This search looks for the pressure at which the lattice parameter a of HgTe (zinc blende) equals 6.608 Å, with a tolerance of 0.010 Å. The calculations are done with PET-OMat-S in UPET. Calculations are available only at 0, 1, 2, 3 and 4 GPa.

Run one is made at 0 GPa and gives 6.669 Å. It is established that pressure usually shortens the lattice parameters. With the value so far too high, the search continues at 2 GPa. The result is 6.545 Å. The last two runs, joined by a straight line, meet the target near 1.0 GPa. Of the available settings, 1 GPa is closest. It gives 6.602 Å. The search ends here, after three runs. The result is within the tolerance.

For reference, the runs are tabulated below in the sequence in which they were carried out.

\begin{tabular}{lr}
\hline
pressure (GPa) & a (Å) \\
\hline
0 & 6.669 \\
2 & 6.545 \\
1 & 6.602 \\
\hline
\end{tabular}